This search covers 13 crystals that contain zinc, and the aim is a band gap of 2.1 eV within 0.1 eV. Candidates are calculated one by one with PBE in CP2K 2026.2.

The following table gives the mean atomic mass of each candidate, which is already known.

\begin{tabular}{lrr}
\hline
candidate & structure & mean atomic mass (u) \\
\hline
Zn2Pb3Se2S3 & Cm & 100.65 \\
Zn8Te3Se2S3 & Pm & 72.50 \\
ZnHg2Te3 & Imm2 & 141.56 \\
Cs2ZrZn3F12 & R-3m & 43.40 \\
MgZnO2 & Pm & 30.42 \\
ZnNi3Si & Pm-3m & 53.91 \\
Li2ZnSnS4 & I-4 & 40.78 \\
MgZn3Cd2O6 & Cm & 45.10 \\
Zn2NiPd & P4/mmm & 73.97 \\
Zn5CdSe3S3 & P3m1 & 64.37 \\
Zn2GaInNi4 & Pmmm & 68.76 \\
Zn4TeSeS2 & P3m1 & 66.53 \\
ZnCu & CsCl type & 64.46 \\
\hline
\end{tabular}

In earlier results for crystals that contain zinc, the band gap is mostly smaller where the mean atomic mass is higher. This is used to choose the next candidate.

First in line is MgZn3Cd2O6, whose band gap is 0.5 eV.

The value lies below the target, so the search turns to a lower mean atomic mass and takes Li2ZnSnS4, at 40.78 u. This gives 2.1 eV.

That value lies close enough to 2.1 eV, and this crystal ends the search after two runs.